Finding the share of Ge replaced by Sn that gives GeO2 (rutile) a target mean nearest-neighbour distance

The goal is a mean nearest-neighbour distance of 1.906 Å, within 0.003 Å, for GeO2 (rutile), and the setting we vary is the share of Ge replaced by Sn. All runs use r2SCAN in the unnamed code. Runs are only possible at the following settings: 0, 25, 50, 75 and 100 %.

The first run, at 100 %, gives 2.059 Å.

The first run used the setting at the very end of the range, and its result came out too high. That leaves only the settings on one side of it, so the next run used 50 %, which gave 1.906 Å.

With that, the result sits within the tolerance of the target, and the search closes after two runs.